Picking a crystal with a set mean nearest-neighbour distance from crystals that contain indium

Among 15 crystals that contain indium, we look for one with a mean nearest-neighbour distance of 2.6647 Å, within 0.0100 Å, calculating each candidate separately with GFN1-xTB in tblite.

The table below lists the mean atomic mass of each candidate, which is already known.

```
candidate   structure  mean atomic mass (u)
In3AsP2          Pmm2                 80.22
In5BP6             Cm                 64.23
In4SbAs3        I-42m                100.73
AlGaIn3P5      C222_1                 59.60
Al5InP6          Pmm2                 36.30
AlGa2In2P5       C222                 55.09
InB3P4          I-42m                 33.89
In4AsN3         P-43m                 72.03
Al2InBP4         Pmm2                 37.94
Ga3InAs4         P3m1                 77.96
In4BAsP4         Imm2                 66.89
Ga5InAs6         P31m                 76.08
Al5InAs4P2       Pmm2                 50.95
In4AsN3          Amm2                 72.03
In4As3P         P-43m                 89.38
```

Earlier results for crystals that contain indium show that those with a higher mean atomic mass mostly have a larger mean nearest-neighbour distance. This guides the choice of candidates.

First in line is In4As3P, with a calculated value of 2.6013 Å. Too low. A higher mean atomic mass should help, so In4SbAs3 (100.73 u) comes next and yields 2.6603 Å. This crystal meets the target within the tolerance, which ends the search after two runs.